# Biaxial strain in the (100) plane required for a given density of Zn5TeSe4 (I-4m2)

The question is which biaxial strain in the (100) plane gives Zn5TeSe4 (I-4m2) a density of 5.40 g/cm³, allowing 0.01 g/cm³. It is settled by Stillinger-Weber calculations in LAMMPS. Of all possible settings, only -2, -1, 0, +1 and +2 % are covered by calculations.

A first calculation at 0 % returns 5.33 g/cm³.

The value so far is too low. Since stretching a crystal usually lowers its density, the next setting is -2 %, on the side this points to. It gives 5.47 g/cm³.

Drawing a straight line through the two latest results puts the target near -1.0 %. At -1 %, the nearest setting, the result is 5.40 g/cm³.

The search is complete after three runs, since the result lies within the tolerance.